Required strain along [010] under uniaxial stress for a target volume per atom in Al5CoNi2Pt2 (C2/m)

The volume per atom of Al5CoNi2Pt2 (C2/m) depends on the strain along [010] under uniaxial stress. Target: 12.778 Å³, tolerance 0.005 Å³. Each run is a PBEsol calculation in VASP 6.6.1. We can run at -1.6, -0.8, 0, +0.8 and +1.6 % and at no other setting.

Start at 0 %. Result: 12.749 Å³. The last result was too low. The next step follows because stretching a crystal usually gives it more volume. It is +0.8 %, which gives 12.777 Å³. That meets the target. +0.8 % gives 12.777 Å³. The search took two runs.